Which of 10 crystals of space group Imm2 that contain phosphorus has a shear modulus of 50.0 GPa, within a tolerance of 1.0 GPa? To answer this, the shear modulus is computed for each candidate in turn with LDA in CP2K 2026.2.

The table below lists the formation energy of every candidate, taken from earlier calculations.

```
candidate  formation energy (eV/atom)
In3AsP2                       -0.2147
AlIn4AsP4                     -0.2846
In3Sb2P                       -0.1239
Al4GaP5                       -0.5947
GaB2P3                        -0.3150
Ga3As2P                       -0.3579
Al3Sb2P                       -0.3094
In3As2P                       -0.2104
Al3As2P                       -0.5418
Al3P2N                        -0.8530
```

Prior results for crystals of space group Imm2 that contain phosphorus suggest that the shear modulus is mostly lower where the formation energy is higher, and the search makes use of this relation.

1. The first calculation concerns Al3As2P and yields a shear modulus of 45.0 GPa.
2. Since the value falls short of the target, the search turns to a crystal with a lower formation energy, namely Al4GaP5 (-0.5947 eV/atom). The result is 50.6 GPa.

With this value the search is complete, as this crystal meets the requirement.